I want the pressure at which GeTe (R3m) has a minimum direct gap of 0.51 eV, to within 0.02 eV. To find it, I run optB88-vdW calculations in VASP. For the calculations, I am limited to 0, 1, 2 and 4 GPa.

A first run at 0 GPa yields 0.83 eV. Starting from the extreme setting gave a value that is too high, so I move inward to 2 GPa. The result is 0.68 eV. A straight line through the last two runs reaches the target at about 4.3 GPa. The nearest available setting is 4 GPa, which gives 0.52 eV. With this I have met the target of 0.51 eV after three runs.